The task is to pick from 11 crystals of space group I4mm the one whose density of states near the Fermi level comes within 0.01 states/eV per atom of 0.49 states/eV per atom. Calculations with AM05 in VASP 6.6.1 are run for one candidate at a time. Earlier calculations give the volume per atom of each candidate, as listed in the table below.

| candidate | volume per atom (Å³) |
|---|---|
| LaGa3Pt | 19.569 |
| BaGa3Pt | 21.274 |
| MgGa3Pt | 17.482 |
| InCuSn | 20.146 |
| ScIrSi3 | 15.974 |
| AlCuSn | 17.549 |
| SrGa3Pt | 20.136 |
| CdIrSi3 | 16.123 |
| GaCuSn | 17.850 |
| CaIrSi3 | 17.036 |
| LaIrSi3 | 17.664 |

Earlier results for crystals of space group I4mm show that those with a larger volume per atom mostly have a higher density of states near the Fermi level, and we use this to guide the choice among the candidates.

The first candidate is AlCuSn, and its density of states near the Fermi level comes out as 0.37 states/eV per atom. That falls short, so we pick a candidate with a larger volume per atom, namely BaGa3Pt (21.274 Å³), which yields 0.49 states/eV per atom. We have therefore found the crystal we were looking for, after two runs in total.